Our target is a band gap of 4.50 eV for HfO2 (P4_2/nmc), with a tolerance of 0.02 eV. The setting we vary is the strain along [001] under uniaxial stress, and each run uses AM05 in SIESTA 5.4.2. Calculations are available only at the following settings: -2.4, -1.2, 0, +1.2 and +2.4 %.

At 0 %, the first calculation gives 4.59 eV. The result lies above the target. A second run at +1.2 % is needed to find the direction, and it gives 4.63 eV. Fitting a straight line to the last two runs places the target at about −2.7 %. We take −2.4 %, the nearest available setting, which yields 4.34 eV. Since the results at −2.4 % and 0 % bracket the target, we try −1.2 %, which lies between them, and get 4.49 eV. Since this is close enough to 4.50 eV, within the tolerance, no further runs are needed. The search took four runs in total.